This search seeks the pressure for which Ni3PdGe4 (Pm) has a mean nearest-neighbour distance of 2.3455 Å, with a tolerance of 0.0020 Å. Each run is a PBEsol calculation performed in VASP. Calculations are available only at the following settings: 0, 5, 10 and 15 GPa.

At 0 GPa, the initial calculation yields 2.3637 Å. So far the value is too high. It is known that pressure usually brings the atoms closer together. The search therefore moves to 10 GPa, and the result is 2.3302 Å.

According to a linear estimate based on the last two runs, the target should be met at about 5.4 GPa. At 5 GPa, the nearest setting that can be used, the result is 2.3462 Å. The target of 2.3455 Å is thereby met within the tolerance, and the search stops here.

The table that follows lists each of the runs described above, ordered as they were performed.

| pressure (GPa) | mean nearest-neighbour distance (Å) |
|---|---|
| 0 | 2.3637 |
| 10 | 2.3302 |
| 5 | 2.3462 |